# Locating the share of Li replaced by Na that sets the lattice parameter c of LiC (Immm)

We sought the share of Li replaced by Na at which the lattice parameter c of LiC (Immm) reaches 6.3745 Å, within 0.0500 Å, using PBE calculations in SIESTA. Runs can be performed at 0, 25, 50, 75 and 100 %, and at no other setting.

The initial run at 0 % resulted in 5.4197 Å. The search began at an extreme setting. That run gave a value below the target. All remaining candidates therefore lie on one side. The next run, at 50 %, gives 6.0020 Å. From the last two runs, a linear estimate puts the target at about 82 %. The run at the nearest setting, 75 %, yielded 6.1748 Å. The last change moved toward the target but fell short. A run further on, at 100 %, gave 6.3415 Å. This lies within the tolerance of the target value. No further runs are needed.